Among 10 crystals of space group C2/m, I looked for one with a Young's modulus of 236.2 GPa to within 10.0 GPa, running PET-OMat-S in UPET on one candidate after the other.

For each candidate, the volume per atom from earlier calculations is as follows.

```
candidate  volume per atom (Å³)
TaNbRe2                    16.5
Sc5Al3N8                   10.4
Ga2Ni3Sn2                  16.6
Na2HfCoO4                  11.8
Ca2HfPtO6                  12.3
TiV2WO8                    11.1
Mg2MnB6                     8.8
NaLiPd6                    15.4
AuPd3Sn4                   21.4
FeNi6                      10.9
```

In earlier results for crystals of space group C2/m, the volume per atom and the Young's modulus mostly move in opposite directions. A larger volume per atom therefore points to a lower Young's modulus, and that guides the choice.

The search begins with Na2HfCoO4, which gives 151.0 GPa.

Too low. The next candidate is Mg2MnB6, whose volume per atom is smaller at 8.8 Å³, and it gives 377.4 GPa.

From the last two results, the linear estimate is a volume per atom of about 10.7 Å³. Among those left, FeNi6 is nearest with 10.9 Å³. It gives 235.1 GPa.

That is within the tolerance, so this crystal is the one being looked for.